Here is our question. At which biaxial strain in the (001) plane does the volume per atom of Li2FeCoP2 (P-4m2) reach 13.32 Å³, within 0.02 Å³? We answer it with PBE calculations in VASP. Keep in mind that only a few settings are available. They are -1, -0.5, 0, +0.5 and +1 %.

At 0 %, the first calculation yields 13.13 Å³.

The current value is too low. Here the physics helps, since stretching a crystal usually gives it more volume. The next setting is therefore +1 %. It gives 13.31 Å³.

This result is within the tolerance. No more runs are needed.